## Using the biaxial strain in the (001) plane to reach a target band gap for SnO2 (Pbcn)

Here we want to know what biaxial strain in the (001) plane brings the band gap of SnO2 (Pbcn) to 0.969 eV, within a tolerance of 0.010 eV. Each step is a calculation with PBEsol using the unnamed code. You cannot pick any value you like here. Runs are possible at 0, +0.8, +1.6 and +2.4 %, and at no other settings.

As a first run, we take 0 %. This gives 1.252 eV.

The first run already used a setting at the end of the range, and its value came out too high. That leaves only the settings on one side of it, so the next run uses +1.6 %. It gives 1.069 eV.

Next, we draw a straight line through the last two points. It meets the target near +2.47 %, so we run at +2.4 %, the closest setting, and get 0.967 eV.

This result is close enough to the target of 0.969 eV, and the search stops here after three runs.